## Finding the biaxial strain in the (111) plane that gives Cd4Te3Se (P-43m) a chosen maximum zone-centre phonon frequency without LO shift

The question is which biaxial strain in the (111) plane brings the maximum zone-centre phonon frequency without LO shift of Cd4Te3Se (P-43m) to 187 cm⁻¹, within 1 cm⁻¹. Calculations with LDA in VASP answer it. Runs are possible only at -3, -1.5, 0, +1.5 and +3 %.

First setting: 0 %. Result: 174 cm⁻¹.

The value is too low, and one run gives no direction. So the next run is at −1.5 %. It gives 180 cm⁻¹.

A straight line through the last two runs reaches the target near −3.2 %. The nearest available setting is −3 %. It gives 187 cm⁻¹.

The value falls inside the tolerance. The search took three runs in all.